### Finding the strain along [0001] under uniaxial stress at which WMoSeS3 (P3m1) attains a chosen density

I sought the strain along [0001] under uniaxial stress at which the density of WMoSeS3 (P3m1) reaches 7.033 g/cm³ within 0.010 g/cm³, using PBE+D3(BJ) calculations in VASP 6.6.1. Calculations can be carried out only at the following settings: -4.5, -3, -1.5 and 0 %.

My first run used −4.5 % and gave a value of 7.320 g/cm³. The value obtained so far was too high. Since stretching a crystal usually lowers its density, I chose −1.5 % as the next setting, which gave 7.127 g/cm³. The last two runs, joined by a straight line, point to about 0.0 %. At 0 %, the closest available setting, I obtained 7.030 g/cm³. The result agrees with the target within the tolerance, and the search was complete after three runs.

The table below lists all the runs described above in the order in which I carried them out.

| strain (%) | density (g/cm³) |
|---|---|
| −4.5 | 7.320 |
| −1.5 | 7.127 |
| 0 | 7.030 |